Question: which of 10 crystals of space group P-43m has a band gap of 2.25 eV, within 0.20 eV? We calculate the band gap with PW91 in SIESTA, one candidate at a time. Earlier calculations give the volume per atom for each candidate, as follows.

```
candidate  volume per atom (Å³)
Na3CuI4                    39.4
Si4GeC3                    13.1
ZnCd3Te4                   33.9
Si3Ge5                     22.8
Na3CuBr4                   31.6
Na3LiI4                    42.9
Na3CuCl4                   26.7
Zn3CdTe4                   30.7
Na3LiBr4                   33.8
Au4NF                      19.3
```

Among crystals of space group P-43m, a larger volume per atom has mostly gone with a larger band gap in earlier results, so the search uses that.

We start with Si4GeC3, which gives 0.00 eV.

The result is below the target, so we move to a larger volume per atom. Si3Ge5 has 22.8 Å³ and gives 0.26 eV.

Since that is too low, we pick a crystal with a larger volume per atom, namely ZnCd3Te4 at 33.9 Å³. It gives 0.77 eV.

Too low, so we go to a larger volume per atom: Na3LiI4 (42.9 Å³), which gives 4.02 eV.

A linear estimate puts the required volume per atom at about 38.0 Å³. Among the remaining crystals Na3CuI4, at 39.4 Å³, is nearest. Its result is 2.36 eV.

This crystal meets the condition, and the search ends here.